# Searching crystals that contain cobalt for a wanted net spin moment per atom

The task is to find, among 9 crystals that contain cobalt, a crystal whose net spin moment per atom is 1.016 μB within 0.050 μB. The calculations use HSEsol in the unnamed code. They are done one candidate at a time. The density of states near the Fermi level of every candidate is known from earlier calculations. Here they are.

| candidate | structure | DOS within 0.2 eV of the Fermi level (states/eV per atom) |
|---|---|---|
| VCo | CsCl type | 0.25 |
| MnCo | CsCl type | 0.86 |
| ZrCo | CsCl type | 0.37 |
| CoW | CsCl type | 0.43 |
| CoSi | CsCl type | 0.09 |
| CoW | R-3m | 0.55 |
| Fe2CoSn | F-43m | 0.72 |
| Fe2CoPt5 | I4/mmm | 0.27 |
| Co3Pt | Cu3Au type | 0.32 |

We know something from earlier results. In crystals that contain cobalt, the net spin moment per atom is mostly larger when the density of states near the Fermi level is higher. The search uses this. The first candidate is Co3Pt. Its net spin moment per atom comes out as 1.565 μB. Above the target, so we move to a lower density of states near the Fermi level. CoSi (0.09 states/eV per atom) yields 0.476 μB. The linear estimate from the last two results is a density of states near the Fermi level of about 0.20 states/eV per atom. Among the remaining candidates, VCo is nearest, with 0.25 states/eV per atom. The result is 0.996 μB. That crystal meets the target of 1.016 μB. The search ends after three runs.